# Finding the biaxial strain in the (001) plane that gives Zr3NbO8 (P-4m2) the wanted volume per atom

Using PET-OMAD-S in UPET, we search for the biaxial strain in the (001) plane that gives Zr3NbO8 (P-4m2) a volume per atom of 10.74 Å³, within 0.02 Å³. Calculations were possible only at -3, -2, -1 and 0 %.

The search begins at 0 %, with a result of 10.88 Å³.

The value so far is too high. Since stretching a crystal usually gives it more volume, the next setting should lie on the side that corrects this, so we try -1 %, which gives 10.73 Å³.

That is close enough to the target of 10.74 Å³, and the search stops after two runs.

From interpolation between the runs, exactly 10.74 Å³ corresponds to roughly -0.93 %.